Searching crystals of space group P4/mmm for a given density

Here the goal is a density of 5.62 g/cm³, to within 0.30 g/cm³, among 11 crystals of space group P4/mmm. I did the calculations one by one with MACE-MPA-0 in MACE 0.3.16. The table below gives the known mean atomic mass of each candidate.

| candidate | mean atomic mass (u) |
|---|---|
| FeCoNi5Pd | 64.33 |
| LaYV2O6 | 42.57 |
| Co2Ni9Pt | 70.10 |
| Al3Cu2Pt | 67.19 |
| HfNbC2 | 73.85 |
| CoNiSi2 | 43.45 |
| FeNiAu2 | 127.12 |
| BaIn2SnO6 | 58.17 |
| CaMgO2 | 24.10 |
| TiIn2MoO6 | 46.95 |
| Ca6As2TeC | 52.99 |

For crystals of space group P4/mmm, earlier results show that those with a higher mean atomic mass mostly have a higher density, so I used that to guide the choice. The first candidate is Co2Ni9Pt, and its density comes out as 10.21 g/cm³. Since the value is too high, the next choice is LaYV2O6, whose mean atomic mass is lower at 42.57 u. The result is 5.83 g/cm³. This is the one, and the search ends here.